A band gap of 2.24 eV, within 0.09 eV, is sought among 9 crystals of space group Pm. The band gap of each candidate is obtained separately from a PBEsol calculation in Quantum ESPRESSO. The mean atomic mass of every candidate is already known and is listed below.

| candidate | mean atomic mass (u) |
|---|---|
| GaInSbN | 80 |
| Al2InBN4 | 29 |
| Na2TeH2O | 32 |
| Ca12As3PN4 | 40 |
| MgSc2Ga2CdO8 | 35 |
| Ta2NbCN2 | 82 |
| NiCu5Sn2 | 77 |
| Al2Ga3In3As8 | 75 |
| Ga3In3As5N | 79 |

Within crystals of space group Pm, previous results suggest that a higher mean atomic mass usually comes with a smaller band gap, so the mean atomic mass serves as a guide.

The calculation for GaInSbN, the first candidate, yields a band gap of 0.00 eV. The value is too low, which points to a lower mean atomic mass. The next choice, Al2InBN4 at 29 u, yields 2.24 eV. The result lies within the allowed deviation from the target, and this crystal ends the search.